Out of 11 crystals of space group P-3m1 that contain antimony, we want the one with a minimum optical phonon frequency of 92 cm⁻¹, give or take 2 cm⁻¹. Each candidate gets its own PBEsol run in Quantum ESPRESSO 7.5. First, the volume per atom of each candidate. These come from earlier calculations.

| candidate | volume per atom (Å³) |
|---|---|
| BaCa2Sb2 | 37.56 |
| SrCd2Sb2 | 29.59 |
| CaMg2Sb2 | 27.75 |
| LiSbTe2 | 27.40 |
| BaMg2Sb2 | 31.63 |
| CrPdSb2 | 19.96 |
| NaLi2LaSb2 | 23.78 |
| BaSn2Sb2 | 33.99 |
| CaHg2Sb2 | 28.14 |
| SrCa2Sb2 | 35.04 |
| Mg3Sb2 | 25.74 |

Earlier results on crystals of space group P-3m1 that contain antimony tell us something. Volumes per atom and minimum optical phonon frequencies mostly move in opposite directions there. A larger volume per atom points to a lower minimum optical phonon frequency. That guides the search.

The first run is CaHg2Sb2, and it gives 28 cm⁻¹.

That's below the target. We go for a smaller volume per atom: CrPdSb2, with 19.96 Å³. Result: 124 cm⁻¹.

Put a straight line through the last two results. It puts the target at a volume per atom of about 22.69 Å³. Of those left, NaLi2LaSb2 comes closest, at 23.78 Å³. It gives 91 cm⁻¹.

So this is the crystal we were looking for.